The search covers 9 crystals that contain phosphorus, with the aim of finding a band gap of 0.9 eV (tolerance 0.1 eV). Candidates were calculated one after another with PBE+D3 in Quantum ESPRESSO. Structural relaxation was carried out beforehand with PBE. For all candidates, the mean atomic mass is already known and is given in the following table.

```
candidate,structure,mean atomic mass (u)
InBP2,P-4m2,46.9
MgCuPCl,Pmm2,38.6
Ga3InP4,R3m,56.0
Al5GaSb3As2P,Pm,62.6
Al4AsP3,Cm,34.5
AlIn4SbP4,Cm,73.2
AlGaBiP,Pmm2,84.2
In6Sb2AsP3,P31m,91.7
Al2AsP,P3m1,40.0
```

Earlier results for crystals that contain phosphorus show that those with a higher mean atomic mass mostly have a smaller band gap. This trend guided the choice of candidates.

The first candidate is In6Sb2AsP3, with a band gap of 0.0 eV. The value lies below the target. Ga3InP4, whose mean atomic mass is lower at 56.0 u, was calculated next and gives 0.9 eV. This crystal is the one sought, and the search ends after two runs.